Searching crystals that contain gallium for a chosen formation energy

Among 11 crystals that contain gallium, we search for one whose formation energy equals −0.3028 eV/atom to within 0.0300 eV/atom. Each candidate is calculated in turn with MACE-MPA-0 in MACE 0.3.16.

For each candidate, the table below lists the mean nearest-neighbour distance obtained in earlier calculations.

```
candidate       structure  mean nearest-neighbour distance (Å)
ScGa2InS6            Imm2                                 2.41
MgGa6Pd            P4/mmm                                 2.63
ZnGaCuIr            I-4m2                                 2.65
Al2Ga2In4SbAs7       Amm2                                 2.56
GaInAg2Se4           Ama2                                 2.53
Sr2GaOsO6           Fm-3m                                 2.15
AlGa2InAs4             Cm                                 2.50
Ga3In2As3P2            Cm                                 2.47
Ga2InSb2P           I-4m2                                 2.59
AlGa3AsN3            P3m1                                 2.02
Ti3Be2Ga            P-3m1                                 2.56
```

The choice of candidates is guided by earlier results for crystals that contain gallium, in which a larger mean nearest-neighbour distance usually came with a higher formation energy.

A first calculation on ZnGaCuIr yields −0.2337 eV/atom.

Since the value is too high, we move to a crystal with a smaller mean nearest-neighbour distance, namely MgGa6Pd at 2.63 Å. Its result is −0.2092 eV/atom.

Contrary to the expected tendency, MgGa6Pd lies further from the target. The mean nearest-neighbour distance alone does not decide the outcome, and we continue. As the value is too high, the next candidate should have a smaller mean nearest-neighbour distance. For Ga2InSb2P, with 2.59 Å, the calculation gives −0.1657 eV/atom.

For Ga2InSb2P, the value moved the wrong way despite its mean nearest-neighbour distance, which shows that other factors play a part. The search goes on. As the value is too high, the next candidate should have a smaller mean nearest-neighbour distance. For GaInAg2Se4, with 2.53 Å, the calculation gives −0.3928 eV/atom.

As the value is too low, the next candidate should have a larger mean nearest-neighbour distance. For Al2Ga2In4SbAs7, with 2.56 Å, the calculation gives −0.2826 eV/atom.

That crystal meets the target within the tolerance, so the search concludes here, having taken five runs.